Goal: find the biaxial strain in the (001) plane at which the volume per atom of TiO2 (P4_2/mnm) reaches 10.282 Å³, within 0.010 Å³. We run PBEsol calculations in VASP 6.6.1. The setup allows runs at -1, -0.5, 0, +0.5 and +1 % and at no other settings.

First run at 0 %: 10.352 Å³.

The current value is too high. Because stretching a crystal usually gives it more volume, the search continues with -0.5 % and gets 10.283 Å³. This meets the target of 10.282 Å³, so no further runs are needed.